We are given 15 films with (001) faces and need one with an ionisation energy of 6.36 eV, to within 0.20 eV. Candidates are calculated one by one using r2SCAN in VASP 6.6.1.

Here are the candidates together with their mean nearest-neighbour distance, taken from earlier calculations.

```
candidate       crystal structure                    film  mean nearest-neighbour distance (Å)
MgF2(001)                    Pa-3                   4.9 Å                                1.913
CsAgCl2(001)                 Cmcm                   8.3 Å                                2.791
SiGeO4(001)                    C2                   6.3 Å                                1.621
MoO2(001)                   Fd-3m                   8.1 Å                                1.945
ScAlN2(001)                     –  8 Å, Sc at the surface                                2.017
BiPO4(001)                   Cmcm                  14.4 Å                                1.669
MgTi2O5(001)                 Cmcm                  15.0 Å                                1.860
Pb4TeSe2S(001)               C2/m                  21.3 Å                                2.915
ZrHfO4(001)               P-42_1m                  12.9 Å                                2.002
NbAlO4(001)                  C2/m                  18.5 Å                                1.858
Hf2N2O(001)                  C2/c                   9.6 Å                                2.026
Ba2HfO4(001)               I4/mmm                   6.7 Å                                2.304
CaSe(001)               rock salt                  14.7 Å                                2.943
PtSnSe(001)                 P2_13                   9.5 Å                                2.503
HfO2(001)                P4_2/mnm                   9.6 Å                                1.967
```

Here we rely on earlier results for films with (001) faces, in which a larger mean nearest-neighbour distance mostly goes together with a lower ionisation energy. Starting with ScAlN2(001), the calculation gives an ionisation energy of 2.39 eV. Too low, then. Next is SiGeO4(001), whose mean nearest-neighbour distance of 1.621 Å is smaller, and it yields 8.35 eV. From a linear estimate, the target corresponds to a mean nearest-neighbour distance near 1.753 Å. The closest remaining crystal is BiPO4(001), at 1.669 Å, and its result is 7.51 eV. To bring the value down, MoO2(001) is calculated (mean nearest-neighbour distance 1.945 Å, larger): 4.40 eV. Drawing a straight line through the last two points suggests a mean nearest-neighbour distance of roughly 1.771 Å. We take NbAlO4(001), with 1.858 Å, and obtain 7.16 eV. Next, a linear estimate gives a mean nearest-neighbour distance of about 1.883 Å, and MgTi2O5(001), with 1.860 Å, is the closest candidate left. It gives 6.34 eV. That result matches the target of 6.36 eV, and the search stops after six runs.